## A target band gap among crystals that contain potassium

This search goes through 13 crystals that contain potassium one at a time, calculating the band gap with r2SCAN in the unnamed plane-wave code, until one reaches 5.61 eV within 0.20 eV. Known values of the mean atomic mass for the candidates are as follows.

```
candidate         structure  mean atomic mass (u)
KBr3             Cu3Au type                  69.7
K2PtH6                Fm-3m                  31.0
KAgF2                  R-3m                  46.2
KCdCO3F               P-6m2                  32.9
KBr                P6_3/mmc                  59.5
K2IF                   R-3m                  56.0
KHF2                 I4/mcm                  19.5
K2TiF6                P-3m1                  26.7
KI                   I4/mmm                  83.0
KCl                  I4/mmm                  37.3
RbKF2                  R-3m                  40.6
K2NaYF6               Fm-3m                  30.4
KTaO3      cubic perovskite                  53.6
```

Going by earlier results for crystals that contain potassium, candidates with a higher mean atomic mass should mostly have a smaller band gap, so the choice is made on that basis.

We began with KBr3, which gives 0.00 eV. The value is too low, so the next candidate, K2TiF6, has a lower mean atomic mass (26.7 u). It yields 5.48 eV. This crystal matches the target of 5.61 eV, and the search stops.